### Matching a required minimum direct gap within a set of crystals that contain zinc

The aim is to find, among 10 crystals that contain zinc, one with a minimum direct gap of 2.623 eV to within 0.100 eV. I compute the minimum direct gap for one candidate at a time using HSE06@PBE in GPAW. The structures used here had been relaxed beforehand with LDA, a different method.

The following table lists the mean atomic mass of all candidates, which is known beforehand.

| candidate | structure | mean atomic mass (u) |
|---|---|---|
| ZnCdHgS3 | Imm2 | 79 |
| MgZn2Se3 | P3m1 | 65 |
| MgZn5Se6 | P3m1 | 69 |
| MgZnO2 | Cm | 30 |
| Zn2SiGeN4 | P2_1 | 36 |
| MgZn5O6 | P3m1 | 37 |
| CaZnO2 | P-4m2 | 34 |
| Mg6ZnCdSe8 | Cmmm | 60 |
| MgZn5S6 | P3m1 | 45 |
| Sr2ZnWO6 | P2_1/c | 52 |

Among crystals that contain zinc, a higher mean atomic mass has mostly gone with a smaller minimum direct gap in earlier results, and I rely on this to choose among the candidates.

I start with Sr2ZnWO6, whose minimum direct gap comes out as 5.133 eV.

The result exceeds the target. I therefore choose ZnCdHgS3, whose mean atomic mass is higher at 79 u, and obtain 1.734 eV.

A linear estimate from the last two points gives a mean atomic mass of about 72 u. I therefore calculate MgZn5Se6, with 69 u the closest remaining, and get 2.620 eV.

The value agrees with 2.623 eV within the tolerance, so this crystal is the answer to the search.